The aim of this search is to identify, among 13 crystals of space group I4/mmm, one whose Debye temperature equals 344 K to within 20 K. Each candidate was calculated individually with the unnamed plane-wave code at the PBEsol level.

The following table lists, for each candidate, the mean nearest-neighbour distance established in earlier calculations.

```
candidate    mean nearest-neighbour distance (Å)
Sc2Ga4FeGe2                                2.537
Ti2MoN3                                    2.097
Ti3VC4                                     2.114
ThGeSe                                     2.940
Sc2GaC2                                    2.033
Ta8Co                                      2.756
Ba3Ga2O6                                   2.147
ZrNb2CN2                                   2.199
NbPt8                                      2.738
Al4Pt                                      2.733
Hf2TaC3                                    2.243
YIn4N5                                     2.290
Cu2AgPt                                    2.622
```

Earlier results for crystals of space group I4/mmm show that those with a larger mean nearest-neighbour distance mostly have a lower Debye temperature, and this trend was used to guide the choice of candidates.

The first candidate is Ba3Ga2O6, for which the Debye temperature comes out at 368 K. Being above the target, this result points to a larger mean nearest-neighbour distance. ZrNb2CN2, with 2.199 Å, was therefore calculated next and gives 674 K. The calculation for ZrNb2CN2 runs counter to the rule of thumb, indicating that factors other than the mean nearest-neighbour distance also play a role. As the result exceeds the target, we turned to Cu2AgPt, whose mean nearest-neighbour distance is larger (2.622 Å). The calculated value is 284 K. A linear estimate from the two most recent results places the target near a mean nearest-neighbour distance of 2.557 Å. The nearest remaining candidate is Sc2Ga4FeGe2, with 2.537 Å, which yields 356 K. The search thus ends with this crystal, whose value agrees with the target of 344 K within the tolerance.